Goal: find, among 9 crystals that contain tellurium, a crystal whose band gap is 2.348 eV give or take 0.060 eV. Method: HSE06@PBE, code: GPAW, one crystal per run. Before these calculations, all structures had been relaxed with PBEsol. For every candidate we already know the mean atomic mass. It is listed below.

| candidate | structure | mean atomic mass (u) |
|---|---|---|
| ZnTe | wurtzite | 96.5 |
| Mg6TeSeS4 | R3 | 40.1 |
| RbGa4Tl3Te4Se4 | C222 | 112.7 |
| ZnPbTeSe | P3m1 | 119.8 |
| KAlTe2 | I4/mcm | 80.3 |
| HfGeTe4 | Cmc2_1 | 126.9 |
| BaBeTe2 | R-3m | 100.4 |
| MgZnCd2Te4 | P222_1 | 103.1 |
| BaSrTe2 | P4/mmm | 120.0 |

Earlier results tell us that for crystals that contain tellurium, the band gap is mostly smaller when the mean atomic mass is higher. That guides the choice here. Our first calculation is for ZnTe: 2.245 eV. The result is below the target. We move to a lower mean atomic mass and pick KAlTe2 (80.3 u), which gives 2.353 eV. That is close enough to 2.348 eV, and this crystal is the one we were after.